**AlBN2 (P-6m2): search over pressure for a target band gap**

I want to find the pressure at which the band gap of AlBN2 (P-6m2) reaches 2.2 eV, within 0.1 eV, using LDA calculations in PySCF. I used structures relaxed beforehand with PBE+D3(BJ). My runs have to be done at one of 0, 2, 4 and 8 GPa.

Starting at 8 GPa, I get 1.6 eV.

My starting point was already at the end of the range, and the result there was too low. That leaves only one direction to go, so the next run was 2 GPa, which gave 2.0 eV.

A straight line through the last two runs reaches the target at about -1.0 GPa. The nearest setting available is 0 GPa, which gives 2.2 eV.

0 GPa gives 2.2 eV and meets the target of 2.2 eV. Total: three runs.